## Screening of crystals that contain aluminium for a target mean nearest-neighbour distance

The task was to find which of 13 crystals that contain aluminium had a mean nearest-neighbour distance of 2.761 Å, within 0.030 Å. The mean nearest-neighbour distance was calculated with RPBE in SIESTA 5.4.2 for one candidate at a time.

Before the search began, the mean atomic mass of each candidate was known. It is given below.

```json
[
  {"candidate": "AlInO3", "structure": "R32", "mean atomic mass (u)": 38.0},
  {"candidate": "AlInP2", "structure": "P-4m2", "mean atomic mass (u)": 50.9},
  {"candidate": "TiAl3", "structure": "I4/mmm", "mean atomic mass (u)": 32.2},
  {"candidate": "AlCuO2", "structure": "R-3m", "mean atomic mass (u)": 30.6},
  {"candidate": "MgAlHC", "structure": "P4/mmm", "mean atomic mass (u)": 16.1},
  {"candidate": "Al5AgS8", "structure": "F-43m", "mean atomic mass (u)": 35.7},
  {"candidate": "BaAl4", "structure": "I4/mmm", "mean atomic mass (u)": 49.1},
  {"candidate": "NbAl2", "structure": "P6/mmm", "mean atomic mass (u)": 49.0},
  {"candidate": "TiTaNbAl9", "structure": "Fmm2", "mean atomic mass (u)": 47.0},
  {"candidate": "Al8As5P3", "structure": "R3m", "mean atomic mass (u)": 42.7},
  {"candidate": "Al5W", "structure": "P6_322", "mean atomic mass (u)": 53.1},
  {"candidate": "Mg2Al3InS8", "structure": "R-3m", "mean atomic mass (u)": 35.8},
  {"candidate": "Sc3AlO6", "structure": "R3", "mean atomic mass (u)": 25.8}
]
```

For crystals that contain aluminium, earlier results had shown that a higher mean atomic mass mostly went with a larger mean nearest-neighbour distance. The next candidate was chosen with this in mind.

1. For the first candidate, MgAlHC, the mean nearest-neighbour distance was 2.165 Å.
2. Since the result was below the target, I moved to a higher mean atomic mass and took Mg2Al3InS8 (35.8 u). This gave 2.485 Å.
3. From a straight line through the last two results, the target corresponded to a mean atomic mass of about 52.8 u. Among the candidates left, Al5W was nearest at 53.1 u. Its result was 2.763 Å.

This was the crystal that was being looked for, so the search ended.